Finding the biaxial strain in the (001) plane that gives Al2GaN3 (Immm) the wanted in-plane stress

Question: at which biaxial strain in the (001) plane does Al2GaN3 (Immm) reach an in-plane stress of -5.95 GPa, to within 1.00 GPa? The answer comes from PBE calculations run in VASP. The available runs cover -2, -1, +1 and +2 %, and nothing in between or beyond.

At +1 %, the first result is 5.74 GPa. So far the result is too high. We know that more stretching needs more tensile stress, so the search moves to -2 %. That run gives -12.83 GPa. Drawing a straight line through the last two results puts the target near -0.9 %. The nearest setting we can use is -1 %, with a result of -6.18 GPa. That counts as a match for the target, and the search ends here after three runs.